Finding the strain along [0001] under uniaxial stress at which ZnHgSe2 (P3m1) reaches a target maximum zone-centre phonon frequency without LO shift

Which strain along [0001] under uniaxial stress gives ZnHgSe2 (P3m1) a maximum zone-centre phonon frequency without LO shift of 211.12 cm⁻¹? We accept results within 0.70 cm⁻¹. The calculations use VASP 6.6.1 with PBEsol. The choice is limited to -2, -1, 0, +1 and +2 %. A run at a setting in between is not possible.

We start at +2 %. The result is 198.55 cm⁻¹. We started at an extreme setting. The value there is too low. This leaves settings on one side only. Next comes 0 %, with a result of 207.46 cm⁻¹. A linear estimate puts the target at about -0.8 %. We choose the nearest setting, -1 %. The run gives 210.86 cm⁻¹. The result lies within the tolerance of the target value. We stop.

The following table collects the runs described above. The first run made is at the top.

| strain (%) | max. phonon at Γ, no LO shift (cm⁻¹) |
|---|---|
| 2 | 198.55 |
| 0 | 207.46 |
| -1 | 210.86 |